For Te (P3_121), the pressure is sought at which the lattice parameter a equals 4.199 Å within 0.009 Å. All runs use PBE+D3(BJ) in CP2K. Of all possible settings, only 0, 1.5, 3 and 4.5 GPa are covered by calculations.

At 1.5 GPa, the starting point, the result is 4.255 Å. It is known that pressure usually shortens the lattice parameters. With the current value too high, the next run uses 4.5 GPa and yields 4.145 Å. On a straight line through the previous two results the target falls at about 3.0 GPa. Running at 3 GPa, the nearest setting, gives 4.195 Å. Here the result is close enough to 4.199 Å to fall within the tolerance, which ends the search.